Among 14 crystals that contain aluminium, the aim is to find one whose bulk modulus is 154.90 GPa, within 4.00 GPa. Each candidate is calculated in turn with MACE-MPA-0 using MACE.

The following values of formation energy come from earlier calculations on the candidates.

```
candidate	structure	formation energy (eV/atom)
AlNiCu	P3m1	-0.155
Al3CuP2S2	P-4m2	-0.697
TiAlNi2	Heusler	-0.617
Al8CoNi3	C2/m	-0.416
Al4Ga2SbAs4P	C222	-0.395
La2Al8Fe	P4/mmm	-0.303
Al3AsN2	Cmc2_1	-0.960
Al3In3Ni4	P2/m	-0.349
Al2GaSbN4	Pm	-0.552
LuScAl2O6	P-3m1	-3.444
Al7Sb3P4	R3m	-0.357
Al5As4P	I-4m2	-0.510
Al2CoNi	Cmcm	-0.621
Al4Cu	C2/m	-0.029
```

Among crystals that contain aluminium, a higher formation energy has mostly gone with a lower bulk modulus in earlier results, and the search uses this as a guide.

The calculation for Al2CoNi, the first candidate, gives 177.29 GPa. The result is above the target. The next candidate, Al4Cu, has a higher formation energy of -0.029 eV/atom and gives 84.64 GPa. Joining the last two results with a straight line points to a formation energy of roughly -0.478 eV/atom. Of those left, Al5As4P, at -0.510 eV/atom, is nearest. It gives 87.03 GPa. The value falls short of the target. Next is TiAlNi2, which has a lower formation energy (-0.617 eV/atom), and it gives 156.16 GPa. This is the crystal the search was looking for, found after four runs.